**Selecting a crystal from films with (010) faces by its ionisation energy**

The target is an ionisation energy of 5.210 eV, within 0.070 eV, and the candidates are 12 films with (010) faces. Calculations with r2SCAN in the unnamed code are run for one candidate after another. Previous calculations have determined the mean nearest-neighbour distance of each candidate. These values are collected in the table below.

```
candidate         crystal structure    film  mean nearest-neighbour distance (Å)
HfVO4(010)                     Cmmm   6.6 Å                                 1.90
GaIn4Sb3As2(010)                 Cm   8.9 Å                                 2.64
SrCaZn4P4(010)                 C2/m   8.0 Å                                 2.49
PbSO3(010)                   P2_1/m   5.3 Å                                 1.70
Cd4PbS5(010)                   C2/m   7.8 Å                                 2.55
YGaIn2N4(010)                    Cm   7.1 Å                                 2.01
Ga4CdBi4S(010)                  R3m   8.9 Å                                 2.62
Mg2TaN3(010)                   C2/m  13.9 Å                                 2.07
CdPbAsP(010)                     Cc   8.6 Å                                 2.59
NbGaO4(010)                    P2/c  11.1 Å                                 1.89
RuPSe(010)                   P2_1/c   5.9 Å                                 2.31
CdSiN2(010)                  Pna2_1  10.0 Å                                 1.84
```

Earlier results for films with (010) faces show that those with a larger mean nearest-neighbour distance mostly have a lower ionisation energy. The next candidate is chosen with this in mind.

Starting with NbGaO4(010), the calculated ionisation energy is 7.698 eV. The result is above the target. The search therefore moves to a crystal with a larger mean nearest-neighbour distance, GaIn4Sb3As2(010) (2.64 Å), which gives 4.886 eV. From the last two points, a straight line predicts a mean nearest-neighbour distance of roughly 2.55 Å. The nearest remaining crystal is Cd4PbS5(010), with 2.55 Å. It yields 5.200 eV. That meets the target of 5.210 eV within the tolerance, and the search stops after three runs.